We search 9 films that contain arsenic for an electron affinity of 3.880 eV, within 0.020 eV, running PBEsol in GPAW 26.7.0 on a single candidate at each step. The following table lists the band gap for each candidate, taken from earlier calculations.

| candidate | crystal structure | film | band gap (eV) |
|---|---|---|---|
| Ga3InAs4(010) | Cm | 10.2 Å | 1.068 |
| Ga3SbAs2(010) | Imm2 | 18.5 Å | 0.513 |
| Ca2Si2As3Br3(010) | Cm | 8.2 Å | 1.127 |
| GaIn3As4(010) | Cm | 10.6 Å | 0.725 |
| In3AsP2(11-20) | P3m1 | 6.3 Å | 0.471 |
| Al6Sb3As2P(010) | Cm | 12.5 Å | 0.606 |
| Cd2AsI(11-20) | R3m | 6.7 Å | 1.432 |
| AlIn2SbAs2(11-20) | P3m1 | 8.7 Å | 0.958 |
| AlIn4As3P2(100) | C2 | 14.0 Å | 0.887 |

For films that contain arsenic, earlier results indicate that the band gap and the electron affinity mostly move in opposite directions. The search therefore picks candidates by their band gap.

First, we calculate In3AsP2(11-20) and obtain 4.648 eV.

The result lies above the target. We move to a larger band gap and take Ca2Si2As3Br3(010) (1.127 eV), which yields 4.258 eV.

To bring the result down toward the target, we choose a larger band gap: Cd2AsI(11-20) with 1.432 eV, giving 3.879 eV.

This meets the target of 3.880 eV, and the search stops after three runs.